The pressure at which BeO (wurtzite) reaches a given Young's modulus

The runs below search for the pressure that gives BeO (wurtzite) a Young's modulus of 390.42 GPa, allowing 2.00 GPa either way. They were done with PBEsol in VASP. Within this data set, results can only be looked up at 0, 3, 6 and 12 GPa.

The first run, at 0 GPa, gives 373.86 GPa. The first run used a setting at one end of the available range, and its value came out too low. Only settings on one side of it remain, so the next run uses 3 GPa. It gives 382.17 GPa. The last two runs define a straight line that meets the target at about 6.0 GPa. The nearest setting available is 6 GPa, where the calculation gives 390.08 GPa. Since this falls within the tolerance, the search is complete.